## Which of the crystals that contain phosphorus has the wanted density

Here are 14 crystals that contain phosphorus. We want one whose density comes to 5.6 g/cm³, within 0.2 g/cm³. Candidates are calculated one after another with PBE in the unnamed code. The following table lists the known mean atomic mass of each candidate:

| candidate | mean atomic mass (u) |
|---|---|
| AlGa2P3 (P6_3mc) | 43.23 |
| BP (Imm2) | 20.89 |
| NaP2 (P3_121) | 28.31 |
| ReP (rock salt) | 108.59 |
| Ge3P4 (Fm-3m) | 48.83 |
| CdP3 (P6_3/mmc) | 51.33 |
| YP (zinc blende) | 59.94 |
| InP (rock salt) | 72.90 |
| GaInP2 (P-4m2) | 61.62 |
| LiP3 (Fdd2) | 24.97 |
| AlGa3P4 (I-42m) | 45.01 |
| Sb3P (Cu3Au type) | 99.06 |
| AsP (rock salt) | 52.95 |
| ScAl2P3 (P4/mmm) | 31.97 |

Past calculations on crystals that contain phosphorus point to a trend. A higher mean atomic mass mostly comes with a higher density. This guides the choice of candidates. The first candidate is GaInP2. Its density comes out at 4.3 g/cm³. This is below the target. A candidate with a higher mean atomic mass should help, and InP has one, at 72.90 u. Its result is 5.7 g/cm³. It lies within the tolerance, so this is the crystal that was sought. The search took two runs.